This search goes through 13 crystals of space group Amm2 that contain oxygen to find a band gap of 1.751 eV, within 0.100 eV. We calculate the band gap with PBEsol in VASP 6.6.1 for one crystal at a time.

The table below lists the formation energy of every candidate, taken from earlier calculations.

```
candidate      formation energy (eV/atom)
BaCaZr2O6                           -3.33
SnPbBi2Cl2O4                        -1.34
NaNbO3                              -2.59
VPb2BiO6                            -1.64
Zr2AlTlO6                           -2.68
BaSrO4                              -1.91
LiTiWO5                             -2.51
Zr2SiSnO8                           -2.70
SrTaNb2O6                           -2.41
CaNb2PbO6                           -2.50
TiGeO3                              -2.28
SrCaLi4Nb4O14                       -2.79
CaHf2SnO6                           -3.04
```

Among crystals of space group Amm2 that contain oxygen, a higher formation energy mostly goes with a smaller band gap, as earlier results show. The search uses this to choose its candidates.

A first calculation for BaCaZr2O6 yields 3.327 eV. Since the value is too high, we choose LiTiWO5, with a higher formation energy of -2.51 eV/atom. The calculation gives 0.000 eV. A linear estimate from the last two results points to a formation energy near -2.94 eV/atom. The closest remaining candidate is CaHf2SnO6 (-3.04 eV/atom), which yields 2.736 eV. A linear estimate gives a formation energy of about -2.85 eV/atom. SrCaLi4Nb4O14 comes nearest among the remaining candidates, with -2.79 eV/atom, and its result is 1.996 eV. Joining the last two results by a straight line, we expect the target at a formation energy of about -2.71 eV/atom. Zr2SiSnO8, at -2.70 eV/atom, lies nearest and gives 1.655 eV. This value meets the target of 1.751 eV, so the search has found its crystal.